Which pressure gives WGeO4 (P4/mmm) the volume per atom we want

Take WGeO4 (P4/mmm). Which pressure gives it a volume per atom of 9.200 Å³, to within 0.020 Å³? We'll find out by running r2SCAN in VASP 6.6.1. The choices are 0, 3, 6 and 12 GPa. Those are the only settings we can run.

Let's begin at 0 GPa. We get 9.627 Å³. So far the value is too high. We know that pressure lowers the volume per atom. So the next setting is 6 GPa. It gives 9.399 Å³. A linear estimate from the last two runs says about 11.2 GPa. Closest available is 12 GPa. It gives 9.200 Å³. Close enough to 9.200 Å³. We can stop.

The table below lists every run so far, in order.

<table>
<tr><th>pressure (GPa)</th><th>volume per atom (Å³)</th></tr>
<tr><td>0</td><td>9.627</td></tr>
<tr><td>6</td><td>9.399</td></tr>
<tr><td>12</td><td>9.200</td></tr>
</table>